This search looks for the strain along [001] under uniaxial stress that brings the density of W2MoSi6 (Fmmm) to 8.58 g/cm³, to within 0.01 g/cm³, using MACE-MPA-0 in MACE. Runs are available at -1.5, -0.75, 0, +0.75 and +1.5 % and at no other settings.

At 0 %, the opening run comes out at 8.62 g/cm³. So far the result is too high. Physics offers a guide here: stretching a crystal usually lowers its density. Following that hint, the next run uses +0.75 % and yields 8.58 g/cm³. This is within the tolerance of the target value, so no further runs are needed.